For Ga2In3As2P3 (R3m), the pressure is varied until the density comes to 4.998 g/cm³ within 0.020 g/cm³. Method: SevenNet-0, program: SevenNet. The available settings are limited to 0, 1, 2, 3 and 4 GPa.

The first run is made at 0 GPa. Result: 4.764 g/cm³. Result so far: too low. It is known that pressure raises the density. Accordingly, 1 GPa was run next and gave 4.848 g/cm³.

The linear estimate is about 2.8 GPa. Nearest setting: 3 GPa. Result: 4.998 g/cm³. This falls within the tolerance, so no further settings were tried.